The question here is which share of Si replaced by Ga gives PtSi (Pnma) a lattice parameter b of 3.5842 Å, to within 0.0010 Å. Calculations with PBEsol, run in VASP, are used to answer it. We can perform runs at 0, 6.25, 12.5 and 25 %, but at no other settings.

At 6.25 %, the starting point, the calculation gives 3.6077 Å. The value lies above the target, and a single point does not tell the direction, so we try 25 % next and obtain 3.5848 Å. This value satisfies the tolerance, so the protocol stops at this point.